Which of 11 crystals of space group P3_121 has a band gap of 6.78 eV, within 0.20 eV? The band gap is calculated for one candidate at a time. The calculations use r2SCAN in VASP 6.6.1.

The volume per atom of every candidate is known from earlier calculations. Here they are.

```
candidate  volume per atom (Å³)
BPO4                        9.6
CO2                         7.2
SnO2                       16.6
TiO2                       19.8
AlSbO4                     15.3
FePO4                      13.8
AlNO4                       9.8
AlPO4                      12.9
AlAsO4                     13.8
GeS2                       23.3
BeBr2                      25.7
```

Earlier results for crystals of space group P3_121 show a trend. Those with a larger volume per atom mostly have a smaller band gap. This guides the choice. FePO4 is calculated first. The result is 2.12 eV. That is too low. So the next crystal should have a smaller volume per atom. The choice is CO2, with a volume per atom of 7.2 Å³. It gives 6.90 eV. That is close enough to 6.78 eV. So this crystal is the answer. It took two runs.